Target: a mean nearest-neighbour distance of 1.986 Å for ZrH (P4_2/mmc), within 0.003 Å. The setting varied is pressure, and each run is carried out with PET-OMat-S in UPET. The permitted settings are fixed at 0, 3, 6 and 12 GPa, and no other values can be requested.

A first calculation at 0 GPa returns 2.043 Å. At this point the result is too high. It is known that pressure usually brings the atoms closer together, so the search moves to 3 GPa, obtaining 2.026 Å. Drawing a straight line through the two most recent points suggests about 10.1 GPa. The closest setting that can be used is 12 GPa, yielding 1.984 Å. With this value inside the tolerance, the workflow finishes.